# Steering the lattice parameter a of W2Mo (Fmmm) with the share of W replaced by Ta

Which share of W replaced by Ta puts the lattice parameter a of W2Mo (Fmmm) at 3.2042 Å, allowing 0.0010 Å either way? Runs with r2SCAN in VASP provide the answer. Runs were possible at a fixed set of values, namely 0, 25, 50, 75 and 100 %.

At 100 %, the first calculation yields 3.2239 Å.

Starting at one end of the range gave a value above the target. The search can now only go in one direction. It continues with 75 %. The result there is 3.2077 Å.

The change went the right way without arriving. So the next run moves on to 50 %. It returns 3.2045 Å.

This result is close enough to the target of 3.2042 Å. The search is over after three runs.